Strain normal to the plane of CdP2 (Pna2_1) as a function of biaxial strain in the (001) plane

We want to know the biaxial strain in the (001) plane at which CdP2 (Pna2_1) has a strain normal to the plane of 2.73 %, to within 0.30 %. The runs below were done with PBEsol in the unnamed code. Results can be looked up for the settings -2.4, -1.2, +1.2 and +2.4 %, but not for any intermediate setting.

The first run, at -1.2 %, gives 1.26 %. Given that the value is too low and that a crystal that is stretched in a plane usually gets thinner across it, the appropriate next setting is -2.4 %. It yields 2.54 %. This is within the tolerance, so the search stops here.